We look for the crystal among 10 films that contain silver whose electron affinity is 3.62 eV, within 0.04 eV, and calculate the electron affinity of one candidate at a time with PBEsol in VASP. Before these calculations, the crystal structures had been relaxed with PBE.

Previous calculations fix the band gap of every candidate. The table below gathers these results.

```
candidate        crystal structure    film  band gap (eV)
BaAg2SnSe4(010)               I222  11.6 Å          1.049
BaAg2S2(11-20)               P-3m1   8.8 Å          1.007
AlAgO2(11-20)                 R-3m   8.7 Å          1.363
CuAgCl2(11-20)                P3m1   7.9 Å          1.300
AgCl(001)                rock salt  11.2 Å          0.982
AgGaS2(110)                  I-42d   4.1 Å          2.423
TlAgTe(010)                   Pnma   9.9 Å          1.195
CuAgBr2(11-20)                 R3m   8.4 Å          0.956
AgBiS(010)                    Pnma   4.4 Å          0.478
AlAgSe2(110)                 I-42d   4.3 Å          2.565
```

The search draws on a trend among films that contain silver: in earlier results, those with a larger band gap mostly show a smaller electron affinity.

1. For the first candidate, CuAgCl2(11-20), the calculation gives 4.21 eV.
2. Too high, so we pick a crystal with a larger band gap. The choice is AgGaS2(110), at 2.423 eV, which gives 3.94 eV.
3. The value lies above the target, and AlAgSe2(110), with a larger band gap of 2.565 eV, comes next. The calculation yields 3.62 eV.

With this result, the search has found the crystal it looks for.